Using PBEsol0 in VASP 6.6.1, we calculate the minimum direct gap of 10 crystals of space group P3m1 one by one until a value of 2.287 eV, within 0.100 eV, is found. Prior to these calculations, the structures were relaxed with PBE. The table below gives the known mean atomic mass for every candidate.

| candidate | mean atomic mass (u) |
|---|---|
| LaYO3 | 55.2 |
| NaAuCl2 | 72.7 |
| NaAgCl2 | 50.4 |
| AlGaBN3 | 24.9 |
| Al3GaIn2As6 | 69.2 |
| Al2Ga4As3P3 | 54.2 |
| Mg2TeS | 52.1 |
| NaCuCl2 | 39.4 |
| Sc2GaN3 | 33.6 |
| MgHgSe2 | 95.7 |

Among crystals of space group P3m1, a higher mean atomic mass mostly goes with a smaller minimum direct gap, according to earlier results. The search uses this trend. The calculation begins with MgHgSe2 and yields 1.585 eV. The value is too low. We therefore turn to NaAuCl2, whose mean atomic mass is lower at 72.7 u, and obtain 2.225 eV. The search ends with NaAuCl2, whose result of 2.225 eV agrees with 2.287 eV within the tolerance.